### The share of Zn replaced by Mg that gives ZnTe (zinc blende) a chosen density

The task is to find a share of Zn replaced by Mg for ZnTe (zinc blende). At that share of Zn replaced by Mg, the density should be 4.9 g/cm³, within 0.1 g/cm³. Calculations with SevenNet-l3i5 in SevenNet 0.13.0 answer this. The settings at which a calculation may be performed are restricted to 0, 25, 50, 75 and 100 %.

The first run is at 50 %. It gives 4.5 g/cm³.

The result falls short of the target. A second run is needed to find the direction. At 25 % the value is 4.9 g/cm³. The run at 25 % gives 4.9 g/cm³. This meets the target of 4.9 g/cm³. The search took two runs.